Using r2SCAN in VASP 6.6.1, the biaxial strain in the (0001) plane was adjusted from run to run to bring the effective electron mass of Ag3AsO3 (R3c) to 1.07 mₑ, within 0.01 mₑ. The available settings are limited to -0.75, 0, +0.75 and +1.5 %.

The first run, at -0.75 %, gives 0.96 mₑ. An undershoot at the very first run, which used the outermost setting, leaves a single direction open. Moving one step in that direction, to +0.75 %, gives 1.07 mₑ. As this is close enough to the target of 1.07 mₑ, no further runs were needed.